## Search among crystals that contain aluminium for a given minimum direct gap

The question is which of 8 crystals that contain aluminium has a minimum direct gap of 2.78 eV, within 0.06 eV. The minimum direct gap is calculated for one candidate at a time with PBEsol in Quantum ESPRESSO. The structures used were not relaxed with the present method but had been relaxed earlier with rev-vdW-DF2.

Already known for each candidate is the mean atomic mass, as listed here:

<table>
<tr><th>candidate</th><th>structure</th><th>mean atomic mass (u)</th></tr>
<tr><td>AlPN2</td><td>C2/m</td><td>21</td></tr>
<tr><td>AlBN2</td><td>Pmma</td><td>16</td></tr>
<tr><td>AlB3N4</td><td>P-6m2</td><td>14</td></tr>
<tr><td>AlGa2BN4</td><td>P-6m2</td><td>29</td></tr>
<tr><td>AlB3N4</td><td>Pmm2</td><td>14</td></tr>
<tr><td>AlBN2</td><td>C2/m</td><td>16</td></tr>
<tr><td>AlB5P2N4</td><td>Cm</td><td>17</td></tr>
<tr><td>AlBN2</td><td>Pmmn</td><td>16</td></tr>
</table>

Earlier results for crystals that contain aluminium indicate that those with a higher mean atomic mass mostly have a smaller minimum direct gap, and the choice was guided by this. For AlPN2, taken as the first candidate, 1.55 eV is obtained. This is too low, so a crystal with a lower mean atomic mass is taken next: AlB3N4 (Pmm2), with a mean atomic mass of 14 u. It gives 2.76 eV. The search therefore stops here, since this is the crystal that was sought.